Progress on finding the share of Zn replaced by Pb that gives ZnTe (zinc blende) the wanted mean nearest-neighbour distance

The question for this part of the work was at what share of Zn replaced by Pb the mean nearest-neighbour distance of ZnTe (zinc blende) comes to 2.98 Å, within 0.06 Å. We answered it with HSE06 calculations in VASP. Only the settings 0, 25, 50, 75 and 100 % were available for runs, and no values between them have been computed.

We began at 50 % and obtained 2.81 Å. Since the value was below the target and one run alone gave no indication of direction, we tried 100 % next and obtained 3.16 Å. A straight line through the last two runs reaches the target at about 74 %. The nearest available setting is 75 %, and the run there gave 2.87 Å. The settings 75 % and 100 % are neighbours, and the target of 2.98 Å lies between their results, yet both miss it by more than the tolerance allows. The closest result came from 75 %, at 2.87 Å, and a linear interpolation suggests the target would be reached at about 84 %.